Screening crystals that contain gallium for a chosen value of estimated Vickers hardness

Among 12 crystals that contain gallium, I searched for one with an estimated Vickers hardness of 5.14 GPa, to within 0.10 GPa, calculating candidates one by one with MACE-MPA-0 in MACE. For reference, here is the formation energy of every candidate from earlier calculations.

```
candidate              formation energy (eV/atom)
Al2GaIn3Sb3As3 (Pmm2)                       -0.21
AlGa4Sb3As2 (Imm2)                          -0.23
AlGa3P2N2 (Cm)                              -0.39
Ga2InBSb4 (P3m1)                             0.12
AlGaIn2Sb4 (R3m)                            -0.12
GaInSb2 (P-4m2)                             -0.13
Ga5AsP4 (Imm2)                              -0.42
Ga3SbAs2 (P3m1)                             -0.26
AlGa2InSb4 (Pmm2)                           -0.15
Ga2In2SbAs2P (Pmm2)                         -0.23
Al2Ga4As5N (P3m1)                           -0.27
GaIn3SbAs2P (Pm)                            -0.22
```

Earlier results for crystals that contain gallium show that those with a higher formation energy mostly have a lower estimated Vickers hardness. I use this to guide the choice. The first candidate is AlGa3P2N2, and its estimated Vickers hardness comes out as 6.21 GPa. The result is too high. Next is Ga3SbAs2, whose formation energy is higher at -0.26 eV/atom, and it gives 3.98 GPa. The last two results define a straight line that reaches the target at a formation energy of about -0.33 eV/atom. Of the candidates not yet calculated, Al2Ga4As5N (-0.27 eV/atom) is closest, and its result is 4.14 GPa. After three runs, I have not found a suitable crystal. The results and the search rule place the wanted formation energy between -0.39 eV/atom and -0.27 eV/atom, and no remaining candidate lies there. Al2Ga4As5N came closest, with 4.14 GPa.